Which of the crystals that contain aluminium has the wanted Debye temperature

Out of 11 crystals that contain aluminium, we want the one with a Debye temperature of 478.64 K, within 20.00 K. Calculations use PET-MAD-S 1.6+D3(BJ) in UPET and treat one candidate at a time. Before starting, it helps to collect what earlier calculations tell us about the volume per atom of each candidate:

```
candidate,structure,volume per atom (Å³)
AlGa2Sb2As,Imm2,26.46
AlGaIn3Sb5,Cm,32.00
CaAlBiO,P6_3mc,21.96
ScAl2InN4,R-3m,9.96
Al5InP6,C222,21.01
AlGa3TlN5,R3m,12.14
AlP,zinc blende,20.24
AlGaAg2Se4,I-4,24.27
AlGa2As3,Cmc2_1,22.52
Sc5AlIn2N8,P2,11.14
Al4SbAs3,P-43m,24.14
```

Among crystals that contain aluminium, a larger volume per atom has so far mostly gone with a lower Debye temperature. This guides the choice of the next candidate. Starting with Sc5AlIn2N8, we find a Debye temperature of 750.66 K. The value exceeds the target. Next is AlP, with a larger volume per atom, namely 20.24 Å³. The calculation gives 546.39 K. From the last two results, a linear estimate gives a volume per atom of about 23.26 Å³. Among the crystals not yet calculated, AlGa2As3 is closest with 22.52 Å³. Its result is 338.91 K. Drawing a straight line through the last two results, we expect the target at a volume per atom of roughly 20.98 Å³. We take Al5InP6 (21.01 Å³) and obtain 468.75 K. This crystal matches the target of 478.64 K, and the search ends after four runs.